Matching a set net spin moment per atom among films with (110) faces that contain palladium

Using PBE in SIESTA 5.4.2, candidates from 13 films with (110) faces that contain palladium are calculated one after another until one has a net spin moment per atom of 1.520 μB, within 0.060 μB. The structures used here were relaxed with PBEsol in advance. The density of states near the Fermi level of each candidate, known from earlier calculations:

| candidate | crystal structure | film | DOS within 0.2 eV of the Fermi level (states/eV per atom) |
|---|---|---|---|
| Fe2CoPd(110) | P4/mmm | 3.8 Å | 0.9 |
| CoNiPdPt(110) | P4mm | 3.8 Å | 1.5 |
| VMnNiPd(110) | – | 8 Å, V at the surface | 1.1 |
| MnCrNiPd(110) | – | 8 Å, Cr at the surface | 1.1 |
| MnCoNiPd(110) | Pmm2 | 4.2 Å | 1.1 |
| NiAuPd2(110) | – | 8 Å, Au at the surface | 1.3 |
| Fe3Pd(110) | Fm-3m | 8.3 Å | 0.9 |
| CoNi2Pd2(110) | I4mm | 7.4 Å | 1.4 |
| Co3Pd(110) | Pmmm | 8.3 Å | 1.0 |
| Ni3Pd(110) | – | 8 Å, Pd at the surface | 1.7 |
| Co3Pd2(110) | I4/mmm | 3.7 Å | 1.2 |
| Co2NiPd(110) | Pmmm | 8.3 Å | 1.2 |
| Fe2PdPt(110) | Pmmm | 4.3 Å | 0.8 |

Guide for films with (110) faces that contain palladium, from earlier results: a higher density of states near the Fermi level mostly comes with a smaller net spin moment per atom.

The first candidate is Co2NiPd(110). Its net spin moment per atom comes out at 1.184 μB. That is too low, so a crystal with a lower density of states near the Fermi level is next: VMnNiPd(110), at 1.1 states/eV per atom. It gives 1.555 μB. The match to 1.520 μB identifies this crystal as the one sought. Two runs were made in all.